The aim was to find the biaxial strain in the (001) plane at which K4CrCuS4 (I222) has a density of 2.611 g/cm³, to within 0.004 g/cm³, using PBEsol calculations in GPAW. The available runs are restricted to -1, 0, +1 and +2 %, and intermediate settings were not computed.

At 0 %, the starting point, the result is 2.666 g/cm³.

It is known that stretching a crystal usually lowers its density. As the value so far is too high, the search turned to +2 %, where the result was 2.611 g/cm³. That settles it: +2 % gives 2.611 g/cm³, which meets the target.